At what strain along [111] under uniaxial stress does the volume per atom of AlCo (CsCl type) come to 10.94 Å³, within 0.01 Å³? This is answered by calculations with EAM, carried out in LAMMPS. The data set contains runs for 0, +1.5, +3 and +4.5 %, and for no other settings.

The first setting tried is +4.5 %, and the result is 11.23 Å³.
The value so far is too high. Since stretching a crystal usually gives it more volume, the next run uses +1.5 %, which gives 11.04 Å³.
Following a straight line through the two most recent runs, the target would be met at roughly -0.1 %. At 0 %, the nearest setting, the result is 10.94 Å³.
That lies close enough to the target of 10.94 Å³, so no further runs are needed.